## A computational search of crystals that contain niobium for a specified longitudinal speed of sound

Which of 14 crystals that contain niobium has a longitudinal speed of sound of 7.33 km/s, within 0.09 km/s? We calculate the longitudinal speed of sound one candidate at a time with SevenNet-0 in SevenNet.

Earlier calculations give the mean nearest-neighbour distance of each candidate:

<table>
<tr><th>candidate</th><th>structure</th><th>mean nearest-neighbour distance (Å)</th></tr>
<tr><td>NbSiC2</td><td>P-4m2</td><td>1.9601</td></tr>
<tr><td>Hf2NbGeO8</td><td>C2/m</td><td>2.1610</td></tr>
<tr><td>TaNbC2</td><td>Imm2</td><td>2.2746</td></tr>
<tr><td>TaNb5N6</td><td>Imm2</td><td>2.2320</td></tr>
<tr><td>Li2NbVO6</td><td>R-3</td><td>1.9334</td></tr>
<tr><td>NbCuO3</td><td>R-3c</td><td>1.9987</td></tr>
<tr><td>TaNbAsP</td><td>Imm2</td><td>2.5606</td></tr>
<tr><td>Ba3ZrNb2O9</td><td>Cmmm</td><td>2.2448</td></tr>
<tr><td>Ca2TiNbO6</td><td>Pmm2</td><td>2.0454</td></tr>
<tr><td>Ti3NbMn4</td><td>Fmmm</td><td>2.5960</td></tr>
<tr><td>TaNbP2</td><td>Pmm2</td><td>2.5442</td></tr>
<tr><td>NbNi6Mo</td><td>P-6m2</td><td>2.5316</td></tr>
<tr><td>Zr3Hf2NbZn6</td><td>Cmm2</td><td>2.7611</td></tr>
<tr><td>Nb6AlIn</td><td>Pm-3</td><td>2.6366</td></tr>
</table>

Earlier results for crystals that contain niobium show that a larger mean nearest-neighbour distance mostly goes with a lower longitudinal speed of sound, which guides the choice of candidates.

For Ca2TiNbO6, the first candidate, the longitudinal speed of sound comes out as 6.76 km/s. To raise the result, the search moves to a smaller mean nearest-neighbour distance with Li2NbVO6 (1.9334 Å), which gives 7.36 km/s. This is the crystal sought, and the search ends after two runs.